Which of 14 point defects in crystals that contain aluminium has a maximum gap near the Fermi level of 3.830 eV, within 0.100 eV? The maximum gap near the Fermi level is calculated with PBEsol in the unnamed code, one candidate at a time.

The table below lists the candidates together with their distance to the site's neighbours, as obtained in earlier calculations.

```
candidate      crystal structure                      defect  mean distance to neighbours (Å)
Al2In3As5                    R3m  Mg-doped, cell of 40 atoms                            2.556
NbAlO4                      C2/m                      25% Ga                            1.974
AlAgO2                  P6_3/mmc                    12.5% As                            2.073
YAlO3                       Pnma  Ge-doped, cell of 40 atoms                            2.037
AlGa3In2N6                  P3m1  Zn-doped, cell of 48 atoms                            1.997
Ba3AlAs3                    Cmce   K-doped, cell of 28 atoms                            3.445
Al4In3As7                    R3m   P-doped, cell of 42 atoms                            2.427
Al2GaIn2P5                   R3m  Ge-doped, cell of 40 atoms                            2.371
YAl2InN4                   P-42m                     6.25% C                            2.128
GaAlAs2                       Cm  Zn-doped, cell of 36 atoms                            2.429
Y3ScAl4In4N12               P3m1   O-doped, cell of 24 atoms                            2.338
AlGa2InAs4                 P-4m2  Ti-doped, cell of 32 atoms                            2.493
Li2AlGaO4                 C222_1                      25% Ti                            1.885
AlGa3O6                       Cm  Si-doped, cell of 30 atoms                            1.663
```

In earlier results for point defects in crystals that contain aluminium, the distance to the site's neighbours and the maximum gap near the Fermi level mostly change in opposite directions: a larger distance to the site's neighbours is accompanied by a smaller maximum gap near the Fermi level. The choice of candidates follows this trend. Starting with Zn-doped AlGa3In2N6, the result is 0.599 eV. As the value lies below the target, Li2AlGaO4 with 25% Ti is selected, having a smaller distance to the site's neighbours of 1.885 Å. It gives 3.790 eV. The crystal looked for is thus identified, its result matching the target of 3.830 eV.